Selection of a crystal by maximum zone-centre phonon frequency without LO shift from crystals of two elements

A maximum zone-centre phonon frequency without LO shift of 690 cm⁻¹, to within 20 cm⁻¹, is the aim of a search among 13 crystals of two elements. Candidates are calculated one at a time with LDA in CP2K. The candidates are listed below together with their volume per atom, taken from earlier calculations.

\begin{tabular}{lrr}
\hline
candidate & structure & volume per atom (Å³) \\
\hline
Al3S2 & R32 & 23.4 \\
NiO & P4\_2/mmc & 9.2 \\
CuSe & P4/nmm & 17.9 \\
Si5C7 & Amm2 & 12.7 \\
AlAg & P-3m1 & 15.9 \\
Ca3Al & Fm-3m & 29.5 \\
Cu2O & Pn-3m & 12.4 \\
Ga3Ge & C2/m & 17.7 \\
VSe2 & CdI2 type & 18.5 \\
Sn3Sb & Pmmm & 27.3 \\
CaSi2 & CdI2 type & 20.4 \\
ScP & rock salt & 17.6 \\
Si5Sn3 & Amm2 & 24.0 \\
\hline
\end{tabular}

It is known from earlier results for crystals of two elements that the maximum zone-centre phonon frequency without LO shift is mostly lower when the volume per atom is larger. The search is directed accordingly. Ca3Al is calculated first and yields 201 cm⁻¹. This is too low, so a crystal with a smaller volume per atom is taken next: CaSi2, with 20.4 Å³. It gives 438 cm⁻¹. With a straight line through the last two results, the target is placed at a volume per atom of about 10.7 Å³. Of the candidates left, NiO is nearest, at 9.2 Å³, and the result is 695 cm⁻¹. This crystal is therefore the one sought, and the search is ended.